A target elastic constant C12 among crystals that contain calcium

Among 11 crystals that contain calcium, we look for one with an elastic constant C12 of 59.2 GPa, to within 2.0 GPa. Candidates are calculated one after another with PBE in Quantum ESPRESSO 7.5.

Previous calculations provide the mean nearest-neighbour distance of all candidates. They are collected in the following table.

| candidate | structure | mean nearest-neighbour distance (Å) |
|---|---|---|
| RbKCa2F6 | Fm-3m | 2.432 |
| Ca3GeAs | Pm-3m | 2.977 |
| Ca2ClF3 | R3m | 2.380 |
| CaTe | rock salt | 3.196 |
| CaSi2 | P4_332 | 2.614 |
| Ba2CaMoO6 | Fm-3m | 2.182 |
| Ca2NbAlO6 | P4/mmm | 2.054 |
| CaPdBr6 | R-3 | 2.577 |
| Ca2PbF6 | P-3m1 | 2.387 |
| Ca3CO | Pm-3m | 2.452 |
| Ca2N | R-3m | 2.429 |

For crystals that contain calcium, earlier results indicate that the elastic constant C12 is mostly lower where the mean nearest-neighbour distance is larger. The choice of candidates follows this trend.

For RbKCa2F6, the first candidate, the calculated elastic constant C12 is 20.2 GPa.

To raise the result, Ca2NbAlO6 is taken next, with a smaller mean nearest-neighbour distance of 2.054 Å. It gives 89.7 GPa.

From the last two results, a straight line places the target near a mean nearest-neighbour distance of 2.220 Å. Nearest among those left: Ba2CaMoO6 (2.182 Å). Result: 59.6 GPa.

This crystal meets the target 59.2 GPa within the tolerance, so it is the one sought. The search ends after three runs.